Volume per atom of Cr2AlC (P6_3/mmc) and the biaxial strain in the (10-10) plane required for a given value

The volume per atom of Cr2AlC (P6_3/mmc) is to be brought to 11.45 Å³, within 0.03 Å³, by adjusting the biaxial strain in the (10-10) plane. Each run is an r2SCAN calculation in VASP 6.6.1. Calculations are available at the following settings only: 0, +1, +2 and +3 %.

A first run at 0 % gives 10.93 Å³. The last value was too low, and stretching a crystal usually gives it more volume. Accordingly, +1 % is tried next and yields 11.10 Å³. A straight line through the last two runs reaches the target at about +3.1 %. The nearest available setting, +3 %, gives 11.44 Å³. The result meets the target within the tolerance, and the search stops here, after three runs.